Choosing pressure to set the Drude plasma energy of ScAs (rock salt)

At which pressure does the Drude plasma energy of ScAs (rock salt) reach 2.897 eV, within 0.020 eV? I answer this with PBE calculations in VASP. Available settings: 0, 2, 4 and 8 GPa. Calculations at other settings are not possible.

The first run, at 2 GPa, gives 2.995 eV.

This is too high. A single run does not tell me the direction, so I add a run at 8 GPa and get 3.256 eV.

The linear estimate from the last two runs is about -0.3 GPa. I run the closest setting, 0 GPa, and get 2.887 eV.

It matches the target of 2.897 eV within the tolerance. Search complete.